**Selecting from crystals that contain iron by maximum zone-centre phonon frequency without LO shift**

We search among 15 crystals that contain iron for one with a maximum zone-centre phonon frequency without LO shift of 663 cm⁻¹ within 20 cm⁻¹, computing one candidate after the other with PET-OMat-S in UPET 0.3.1.

Earlier calculations give the mean nearest-neighbour distance of each candidate, as the following table lists.

| candidate | structure | mean nearest-neighbour distance (Å) |
|---|---|---|
| V4Fe4N | Imm2 | 2.044 |
| FeNiPt2 | P2/m | 2.657 |
| FeCo4Ni4 | I4/mmm | 2.476 |
| FeRe3Si4 | R3 | 2.378 |
| Hf6FeTeS | P-6 | 2.664 |
| Fe3Pd4Pt | Pmmm | 2.680 |
| HfTiFe4 | F-43m | 2.561 |
| Fe2CoNi | R-3m | 2.510 |
| MnFe2Co | R-3m | 2.451 |
| MnFePd6 | Fm-3m | 2.760 |
| Ti2GaFe3 | P6_3/mmc | 2.506 |
| AlFeBi2O6 | R3 | 2.021 |
| Fe2Pt2SnSb | R3m | 2.658 |
| MnFeCo9Pt | P3m1 | 2.513 |
| FeNi6Pt | Fm-3m | 2.542 |

To choose candidates, we use a trend from earlier results: among crystals that contain iron, a larger mean nearest-neighbour distance mostly comes with a lower maximum zone-centre phonon frequency without LO shift. Fe3Pd4Pt comes first. Its maximum zone-centre phonon frequency without LO shift is 244 cm⁻¹. We need a smaller mean nearest-neighbour distance and take AlFeBi2O6, with 2.021 Å. It returns 665 cm⁻¹. That matches the target 663 cm⁻¹ within the tolerance, and the search stops at this crystal after two runs.